This entry records the search for the biaxial strain in the (0001) plane at which the band gap of WMoSeS3 (P3m1) reaches 0.75 eV, within 0.02 eV. Each run is an optB88-vdW calculation performed in CP2K 2026.2. Calculations are available only at the following settings: -1, 0, +1 and +2 %.

The search begins at +2 %, where the result is 0.57 eV.

At the extreme setting used first, the value was too low. This leaves only the settings on one side to be tried. The run at +1 % gives 0.76 eV.

This lies within the tolerance around the target of 0.75 eV, and the search ends after two runs.